The question was at which share of Ni replaced by Co the quasiparticle mass enhancement of NiPt4 (I4/m) reached 1.5, within 0.1. We answered it with PBEsol+DMFT calculations in w2dynamics. A prior relaxation with r2SCAN supplied the crystal structures. DMFT describes the paramagnet at 600 K. We could run the calculations at 0, 33.3, 66.7 and 100 % and at no other settings.

A first run at 33.3 % came out at 1.9. The value lay above the target. One run could not tell us which way to move. At 100 %, we got 2.8. We drew a straight line through the last two results. It hit the target near 4 %. We ran the closest setting, 0 %, and got 1.3. The target of 1.5 fell between the results for 0 % and 33.3 %. These were neighbours among the settings. Neither came within the tolerance. The search found no setting. The nearest result was 1.3, for 0 %. A linear estimate put the target at about 11 %.